Target: a Debye temperature of 230.6 K within 5.0 K for NaCl (rock salt). Variable: share of Cl replaced by Br. Calculations: PBEsol, Quantum ESPRESSO. Only the settings 0, 25, 50, 75 and 100 % are available for calculation.

Starting at 0 %: 310.1 K.

Since the first run already sat at an end of the range and came out too high, every remaining candidate lies on one side of it. Next: 50 %. Result: 251.5 K.

The linear estimate is about 68 %, and the nearest setting available is 75 %. It gives 231.4 K.

This is within the tolerance, and the search ends.